## Adjustment of pressure toward a set minimum optical phonon frequency for GaAl3N4 (Pm-3m)

The aim was to find the pressure at which the minimum optical phonon frequency of GaAl3N4 (Pm-3m) reached 239 cm⁻¹, within 1 cm⁻¹. Calculations with PBEsol in VASP were used. Runs were possible only at 0, 3, 6, 9 and 12 GPa.

The first run, at 0 GPa, gave 227 cm⁻¹. An initial value below the target, obtained at the limit of the range, left settings on only one side to try. Next was 3 GPa: 230 cm⁻¹. A straight line through the last two runs reached the target at about 12.0 GPa. The nearest available setting, 12 GPa, gave 239 cm⁻¹. As this lay within the tolerance, the search stopped here, having used three runs.